The task is to find, among 8 crystals of space group F-43m that contain rhodium, a crystal whose mean nearest-neighbour distance is 2.51 Å, allowing a deviation of 0.01 Å. We calculate the candidates one after another with PBEsol in GPAW.

For every candidate the mean atomic mass is already known, as listed in the following table.

```
candidate  mean atomic mass (u)
AlCuPtRh                  97.13
AlAgRhRu                  84.71
MnNiRhSi                  61.16
MnNiRhPb                 105.94
Li2AlRh                   35.94
ZnCdRh4O8                 51.24
AlCoCuRh                  63.09
LiPdRhBi                 106.31
```

To choose among the candidates, we can draw on earlier results for crystals of space group F-43m that contain rhodium. In these, crystals with a higher mean atomic mass mostly have a larger mean nearest-neighbour distance.

1. The first candidate is MnNiRhPb, with a calculated mean nearest-neighbour distance of 2.69 Å.
2. Since the value is too high, the next candidate should have a lower mean atomic mass. We take AlAgRhRu (84.71 u) and find 2.65 Å.
3. This is too high, so we next choose a crystal with a lower mean atomic mass: AlCoCuRh, whose mean atomic mass is 63.09 u. It gives 2.51 Å.

This crystal meets the target within the tolerance, which concludes the search.